Finding a crystal with a wanted maximum zone-centre phonon frequency without LO shift among crystals that contain gold

This search goes through 10 crystals that contain gold looking for a maximum zone-centre phonon frequency without LO shift of 239.3 cm⁻¹ within 20.0 cm⁻¹. The maximum zone-centre phonon frequency without LO shift of each candidate comes from a separate PBEsol calculation in the unnamed plane-wave code.

For reference, the candidates and their mean nearest-neighbour distances from earlier calculations are:

| candidate | mean nearest-neighbour distance (Å) |
|---|---|
| AgAu2Sn (P4/mmm) | 2.8457 |
| AlGaAu2O4 (R-3m) | 1.9912 |
| AgAu4 (R-3m) | 2.8676 |
| InAuPd2 (P-3m1) | 2.7401 |
| CuAu2 (I4/mmm) | 2.6593 |
| Y2ScAu3O6 (C2/m) | 2.0611 |
| InAgAu2 (P3m1) | 2.8570 |
| AgAuPdSn2 (P3m1) | 2.7321 |
| InAuPd2 (P4/mmm) | 2.8147 |
| Y5AuTe4 (I4/m) | 2.9420 |

Earlier results for crystals that contain gold show that those with a larger mean nearest-neighbour distance mostly have a lower maximum zone-centre phonon frequency without LO shift. This guides which candidate to try next.

1. The first candidate is AgAuPdSn2, and its maximum zone-centre phonon frequency without LO shift comes out at 176.7 cm⁻¹.
2. We need to go up, so we try CuAu2, whose mean nearest-neighbour distance of 2.6593 Å is smaller. The calculation gives 201.1 cm⁻¹.
3. Below target. Going to a smaller mean nearest-neighbour distance, we calculate Y2ScAu3O6 (2.0611 Å) and get 661.3 cm⁻¹.

Summary of the search: the results so far, together with the rule that steered it, place the wanted mean nearest-neighbour distance between 2.0611 Å and 2.6593 Å. None of the candidates left untried falls within those bounds, so the search ends with no match. The closest value came from CuAu2, at 201.1 cm⁻¹.